## Tuning the lattice parameter a of MgAl2O4 (R3m) by share of Al replaced by Ga

The question was at which share of Al replaced by Ga the lattice parameter a of MgAl2O4 (R3m) reached 5.6974 Å, within 0.0100 Å. I answered it with calculations using PBEsol in VASP 6.6.1. The set of settings open to calculation was 0, 25, 50, 75 and 100 %, and nothing else.

I started at 100 %, which gave 5.8984 Å. The result from the first run, made at an end setting, was too high. Because no setting existed past that end, the search could only continue in one direction, and 50 % gave 5.7895 Å. The last two runs, joined by a straight line, pointed to about 8 %. The closest setting I could use was 0 %, and it gave 5.7037 Å. With that run inside the tolerance, the search was complete after three runs.